Which of 13 crystals of space group P6_3/mmc has an elastic constant C44 of 55.21 GPa, within 8.00 GPa? We calculate the elastic constant C44 for one candidate at a time, with r2SCAN in the unnamed code.

For each candidate, earlier calculations provide the volume per atom. We list these values below.

```
candidate  volume per atom (Å³)
AlCuO2                      9.9
Rb3Mo2Cl9                  27.8
CdWN2                      11.3
Zr2InC                     18.4
TiMoN2                      9.8
InCuO2                     13.7
Ta4SiC3                    12.4
Na2Te                      27.8
Si                         20.2
Zr2AlC                     17.4
Na2Se                      22.6
Ti2InB                     16.2
Sn                         35.4
```

Earlier results for crystals of space group P6_3/mmc show that those with a larger volume per atom mostly have a lower elastic constant C44. We use this to guide the choice.

The search begins with Ti2InB, at an elastic constant C44 of 69.54 GPa. We need a lower value, so we move to a larger volume per atom. Zr2AlC has 17.4 Å³ and gives 96.19 GPa. Against expectation, Zr2AlC takes us further from the target. Other factors besides the volume per atom matter. We keep searching. We need a lower value, so we move to a larger volume per atom. Na2Se has 22.6 Å³ and gives 17.68 GPa. Fit a straight line to the last two results. The target sits at a volume per atom of about 20.1 Å³. Si, with 20.2 Å³, is the best match left and yields 53.71 GPa. This crystal fits the target of 55.21 GPa. We end the search here.